To find where the mean nearest-neighbour distance of Co3C (Pnma) equals 1.9200 Å within 0.0007 Å, we vary the strain along [100] under uniaxial stress and calculate each setting with MACE-MPA-0 in MACE 0.3.16. We compute this quantity only at -3.6, -2.4, -1.2 and 0 %.

At 0 %, the calculation yields 1.9299 Å.

With the current value too high, we turn to -1.2 %, because stretching a crystal usually moves its atoms apart. This run yields 1.9249 Å.

A straight line through the last two runs reaches the target at about -2.4 %. The nearest available setting, -2.4 %, gives 1.9203 Å.

With this value inside the tolerance around the target of 1.9200 Å, the search concludes.